**A target change in volume per atom sought across cadmium-doped crystals**

Calculations with PBEsol in VASP 6.6.1 are used to find, among 13 cadmium-doped crystals, one whose change in volume per atom equals -1.064 % within 0.200 %. One candidate is calculated at a time.

For reference, the distances to the site's neighbours of the candidates, taken from earlier calculations, are as follows.

```
candidate,crystal structure,defect,mean distance to neighbours (Å)
AlGaB2N4,R3m,"Cd-doped, cell of 32 atoms",2.076
MgSnO3,R-3,"Cd-doped, cell of 40 atoms",2.282
Ga3SbAsP,Imm2,"Cd-doped, cell of 30 atoms",2.630
InTe,I4/mcm,"Cd-doped, cell of 32 atoms",3.451
Li,hcp,"Cd-doped, cell of 48 atoms",2.957
CuPd,CsCl type,"Cd-doped, cell of 32 atoms",2.657
Li2CoNiO4,Imma,"Cd-doped, cell of 32 atoms",2.206
LiYCu4,F-43m,"Cd-doped, cell of 24 atoms",2.604
Zn2SeS,P-4m2,"Cd-doped, cell of 32 atoms",2.501
MgCuSb,half-Heusler,"Cd-doped, cell of 24 atoms",2.843
GaIn4As5,R3m,"Cd-doped, cell of 30 atoms",2.605
Al3Ga5N8,Cm,"Cd-doped, cell of 32 atoms",2.155
BAs,zinc blende,"Cd-doped, cell of 54 atoms",2.391
```

Among cadmium-doped crystals, a larger distance to the site's neighbours has mostly gone with a smaller change in volume per atom in earlier results, and the search uses this as a guide. The first calculation, for Cd-doped Al3Ga5N8, yields 2.231 %. As the result exceeds the target, the next candidate should have a larger distance to the site's neighbours. Cd-doped MgCuSb, with 2.843 Å, yields 4.074 %. The result for Cd-doped MgCuSb moved away from the target, contrary to the rule of thumb. The distance to the site's neighbours therefore does not determine the outcome alone. To bring the result down, a crystal with a larger distance to the site's neighbours is chosen, namely Cd-doped InTe at 3.451 Å, and it yields -1.180 %. This value lies within the tolerance, which identifies the crystal sought. The search stops after three runs.